# Finding the biaxial strain in the (010) plane that gives NbW3Te4S4 (Pm) a chosen in-plane stress

At which biaxial strain in the (010) plane does the in-plane stress of NbW3Te4S4 (Pm) reach -1.29 GPa, within 0.20 GPa? This section answers the question with r2SCAN+D3(BJ) calculations in the unnamed code. The runs can only be made at the following settings: -2.4, -1.2, +1.2 and +2.4 %.

At +1.2 %, the first run gives a value of 0.82 GPa. We know that more stretching needs more tensile stress. With the current value too high, this points to -2.4 % as the next setting, which gives -2.76 GPa. A linear estimate from the last two runs puts the target near -0.9 %. The nearest setting we can use is -1.2 %. It gives -1.30 GPa. Since this is close enough to -1.29 GPa, the search is complete.